Here we search for the biaxial strain in the (001) plane that gives SiGe3 (P-4m2) a density of 4.575 g/cm³, to within 0.009 g/cm³. The calculations are done with PBEsol, using Quantum ESPRESSO 7.5. Only the following settings are open to us for calculations: 0, +1.2, +2.4 and +3.6 %. Any answer must come from one of these.

As a starting point we choose 0 %, and the calculation gives 4.646 g/cm³. At this point the result is too high. Here a basic fact helps us: stretching a crystal usually lowers its density. Following it, we choose +2.4 % for the next run and obtain 4.516 g/cm³. If we draw a straight line through the last two results, it meets the target at roughly +1.3 %. We take the closest available setting, +1.2 %, and get 4.579 g/cm³. That result lies within the tolerance, and we can stop here. The search took three runs.